The question to be answered is at which pressure the lattice parameter c of HfO2 (P2_1/c) reaches 5.218 Å, within 0.007 Å. It is answered by calculations with PBEsol in GPAW. Calculations can be carried out at the following settings only: 0, 2.5, 5 and 7.5 GPa.

A first run is made at 0 GPa, and a value of 5.265 Å is obtained.

It is known that pressure usually shortens the lattice parameters. With the current value too high, the setting is therefore moved to 5 GPa, and 5.172 Å is obtained.

From a linear estimate based on the last two results, the target should be reached near 2.5 GPa. The run is therefore made at 2.5 GPa, the closest setting available, and 5.221 Å is obtained.

The target of 5.218 Å is thus met within the tolerance, and the search is complete after three runs.